Here the aim was an effective hole mass of 0.357 mₑ, within 0.080 mₑ, among 11 crystals of three elements. Each candidate was calculated in turn at the r2SCAN level in VASP 6.6.1. Earlier calculations provide the band gap for every candidate, as given below.

| candidate | band gap (eV) |
|---|---|
| Al3B2P5 (R3m) | 1.22 |
| Sc2CdTe4 (I-4) | 1.74 |
| MgPb3S4 (R-3m) | 0.62 |
| Si3Ge3N8 (P31c) | 4.12 |
| Al5B2N7 (R3m) | 3.59 |
| LuYO3 (R-3c) | 3.68 |
| ZrAl2Ru (F-43m) | 0.45 |
| K2SnBr6 (P4/mnc) | 2.02 |
| Ga4InAs5 (I-4) | 0.72 |
| Zn3SeS2 (Imm2) | 2.32 |
| ZrTiO4 (Pmmm) | 2.28 |

For crystals of three elements, earlier results indicate that the effective hole mass is mostly larger where the band gap is larger. This served as a guide in the search.

Starting with LuYO3, we obtain an effective hole mass of 0.916 mₑ. Next, Zn3SeS2 was chosen for its smaller band gap of 2.32 eV, since the previous value was too high. It yields 0.382 mₑ. This crystal is therefore the one sought, and the search ended after two runs.